Picking one of the bismuth-doped crystals by its maximum gap near the Fermi level

I searched 8 bismuth-doped crystals for one with a maximum gap near the Fermi level of 1.733 eV, allowing 0.020 eV either way. The maximum gap near the Fermi level of each candidate came from a separate r2SCAN calculation in the unnamed code. Earlier calculations give the distance to the site's neighbours for every candidate, listed here:

```json
[
  {"candidate": "CaTiGeO5", "crystal structure": "C2/c", "defect": "Bi-doped, cell of 32 atoms", "mean distance to neighbours (Å)": 2.090},
  {"candidate": "MgGeP2", "crystal structure": "I-42d", "defect": "Bi-doped, cell of 40 atoms", "mean distance to neighbours (Å)": 2.767},
  {"candidate": "ZnS", "crystal structure": "R3m", "defect": "Bi-doped, cell of 30 atoms", "mean distance to neighbours (Å)": 2.778},
  {"candidate": "GeS2", "crystal structure": "Fdd2", "defect": "Bi-doped, cell of 36 atoms", "mean distance to neighbours (Å)": 2.624},
  {"candidate": "WMoSe2S2", "crystal structure": "–", "defect": "Bi-doped, sheet, cell of 36 atoms", "mean distance to neighbours (Å)": 2.886},
  {"candidate": "AgCSN", "crystal structure": "Pnnm", "defect": "Bi-doped, cell of 32 atoms", "mean distance to neighbours (Å)": 2.231},
  {"candidate": "WO3", "crystal structure": "P2_1/c", "defect": "Bi-doped, cell of 32 atoms", "mean distance to neighbours (Å)": 2.071},
  {"candidate": "TiZnO3", "crystal structure": "R3c", "defect": "Bi-doped, cell of 40 atoms", "mean distance to neighbours (Å)": 2.141}
]
```

A helpful pattern from earlier work on bismuth-doped crystals is that those with a larger distance to the site's neighbours mostly have a smaller maximum gap near the Fermi level. We can use that to decide which candidate to try.

I started with Bi-doped GeS2, which gives 1.684 eV.

That is too low, so the next candidate should have a smaller distance to the site's neighbours: Bi-doped AgCSN, with a distance to the site's neighbours of 2.231 Å. It gives 1.729 eV.

This is close enough to the target of 1.733 eV, so the search ends here, after two runs.